We search 15 crystals that contain gallium for a minimum direct gap of 1.95 eV, within 0.08 eV. Candidates are calculated one by one with PBEsol+D3(BJ) in GPAW 26.7.0. The structures were relaxed beforehand with PBE.

The mean atomic mass is already known for each candidate.

```
candidate           mean atomic mass (u)
Mg2Ga2O5 (P2_1/m)                     30
GaP (wurtzite)                        50
GaP (zinc blende)                     50
Ga2InP3 (P6_3mc)                      58
GaInP2 (Pmn2_1)                       62
Ga4N3F3 (C2)                          38
GaIn3P4 (Pm)                          67
Al4GaP5 (I-4)                         33
Al5GaAs4P2 (Cm)                       47
Al2Ga3As3P2 (Imm2)                    55
GaInP2 (R3m)                          62
Ga2InN3 (P6_3mc)                      49
AlGa3O6 (Cm)                          33
Li2AlGaO4 (C2/m)                      22
GaAl3As4 (Pm)                         56
```

Earlier results on crystals that contain gallium show mean atomic mass and minimum direct gap moving in opposite directions in most cases. So a higher mean atomic mass points to a smaller minimum direct gap.

The first calculation, for Ga2InN3, gives a minimum direct gap of 0.44 eV. Since the value is too low, the next candidate has a lower mean atomic mass. That is Mg2Ga2O5, with 30 u. Its result is 2.47 eV. We need to come down, so we choose Ga4N3F3, whose mean atomic mass is higher, at 38 u. This gives 1.12 eV. The result falls short of the target, so a lower mean atomic mass is needed. Al4GaP5 has 33 u and gives 1.95 eV. This is the crystal we looked for.